So, for NbVWS8 (Cm): which pressure brings its density to 3.535 g/cm³, to within 0.020 g/cm³? We'll work it out with rev-vdW-DF2, using VASP. The runs are limited to 0, 1, 2 and 3 GPa, with nothing in between.

Our first run is at 0 GPa, and it comes out at 3.263 g/cm³.

We know that pressure raises the density. With the current value too low, the sensible next step is 2 GPa, and that gives 3.536 g/cm³.

This result meets the target within the tolerance, and with two runs made, we're finished.